The mean nearest-neighbour distance of Ba2ZrTiO6 (P4/mmm) as a function of biaxial strain in the (001) plane

At what biaxial strain in the (001) plane is the mean nearest-neighbour distance of Ba2ZrTiO6 (P4/mmm) equal to 2.1888 Å, within 0.0020 Å? We settle this with PET-OMat-S calculations in UPET. Only the settings -4.5, -3, -1.5 and 0 % can actually be computed here.

The first run, at 0 %, gives 2.1993 Å. We are too high at the moment. Recall that stretching a crystal usually moves its atoms apart. Following that, we try −1.5 % next, which gives 2.1879 Å. That is within the tolerance, so the search ends here after two runs.